**Mean nearest-neighbour distance of Al2Cu (CdI2 type) as a function of thickness of a film with (10-10) faces**

Which thickness of a film with (10-10) faces gives Al2Cu (CdI2 type) a mean nearest-neighbour distance of 2.5129 Å within 0.0010 Å? Calculations with PET-OMat-S in UPET answer this. No settings other than 5, 7.5, 10 and 12.5 Å can be run.

The search begins at 7.5 Å, with a result of 2.4968 Å. With the value too low and only one point so far, the next calculation is placed at 5 Å, which yields 2.4641 Å. The change was in the wrong direction. A run at 10 Å, on the opposite side, yields 2.5100 Å. The last step went the right way but not far enough. Going further, to 12.5 Å, gives 2.5134 Å. This meets the target within the tolerance, which ends the search.